I sought the pressure at which the mean nearest-neighbour distance of Ti2NiMo3 (P3m1) reaches 2.642 Å within 0.002 Å, using PET-OMAD-S calculations in UPET. Calculations can be carried out only at the following settings: 0, 2.5, 5 and 10 GPa.

I started the search at 0 GPa, which gave 2.664 Å. The value obtained so far was too high. Since pressure usually brings the atoms closer together, I chose 5 GPa as the next setting, which gave 2.642 Å. With this value inside the tolerance, I stopped the search after two runs in total.